The following question is considered: at which strain along [001] under uniaxial stress is a transverse strain of 0.8 % obtained for Na2SrGeS4 (I-42m), within 0.1 %? It is answered by calculations with r2SCAN in GPAW. The settings open to calculation are restricted to -3, -1.5, +1.5 and +3 %.

A value of −0.4 % results from the first run, at +1.5 %. Because the current result is too low and a crystal that is stretched in one direction usually shrinks across it, the search proceeds to −1.5 %. The value found there is 0.4 %. A straight line through the last two runs reaches the target at about −3.0 %. The nearest available setting is −3 %, which gives 0.8 %. The deviation from the target of 0.8 % is within the tolerance, so the search stops here, after three runs in all.